Using MACE-MPA-0+D3(BJ) in MACE 0.3.16, the biaxial strain in the (001) plane was adjusted from run to run to bring the volume per atom of Al4SbAs3 (P-43m) to 23.99 Å³, within 0.02 Å³. The available settings are limited to -0.75, 0, +0.75 and +1.5 %.

The first run, at +1.5 %, gives 24.25 Å³. It is known that stretching a crystal usually gives it more volume. As the value at this point was too high, 0 % was chosen next and returned 23.99 Å³. This meets the target within the tolerance, and the search finished after two runs.